The task is to find the pressure at which Bi3Sb3Se4S2 (P3m1) has a lattice parameter a of 4.047 Å. A deviation of 0.004 Å is allowed. Each run uses rev-vdW-DF2 in VASP 6.6.1. Settings in between cannot be run. The allowed settings are 0, 1.5, 3 and 4.5 GPa.

A first run at 0 GPa gives 4.131 Å. So far the result is too high. Since pressure usually shortens the lattice parameters, we move to 1.5 GPa. The result is 4.103 Å. The last two runs give a linear estimate of about 4.5 GPa. The nearest available setting is 4.5 GPa. There we get 4.048 Å. This value is close enough to the target. No further runs are needed.